Among 11 films that contain gallium, we look for one with a surface energy of 0.35 J/m² ± 0.06 J/m². Candidates are calculated one by one with MACE-MPA-0 in MACE 0.3.16. From earlier calculations, the candidates have the following mean nearest-neighbour distances:

| candidate | crystal structure | film | mean nearest-neighbour distance (Å) |
|---|---|---|---|
| Ga5As4P(11-20) | R3m | 6.0 Å | 2.4216 |
| GaIn2As2P(100) | Imm2 | 4.2 Å | 2.4472 |
| Ga3InSbAs3(010) | Cm | 6.3 Å | 2.5126 |
| AlGa2SbAs2(11-20) | P3m1 | 10.3 Å | 2.4944 |
| LiGaSe2(110) | I-42d | 4.2 Å | 2.5093 |
| GaRu3(0001) | P6_3/mmc | 8.6 Å | 2.6426 |
| GaAlSb2(010) | Cm | 11.0 Å | 2.7853 |
| Al2Ga2PN3(11-20) | P3m1 | 8.3 Å | 1.9439 |
| Al2Ga2InSb5(11-20) | R3m | 4.5 Å | 2.6671 |
| GaAlN2(100) | Pmn2_1 | 7.9 Å | 1.8732 |
| GaIn4Sb5(11-20) | R3m | 4.6 Å | 2.7733 |

The choice uses a trend from earlier results for films that contain gallium: where the mean nearest-neighbour distance is larger, the surface energy is mostly lower.

The search starts with Ga3InSbAs3(010), which gives 0.46 J/m². Since the value is too high, the next candidate has a larger mean nearest-neighbour distance: GaRu3(0001), with 2.6426 Å. Result: 1.98 J/m². GaRu3(0001) does not follow the guide, as its result moved away from the target. So more than mean nearest-neighbour distance matters, and the search continues. To lower the result, the next crystal has a larger mean nearest-neighbour distance: GaIn4Sb5(11-20), 2.7733 Å, giving 0.33 J/m². This is the crystal sought, and the search stops here after three runs.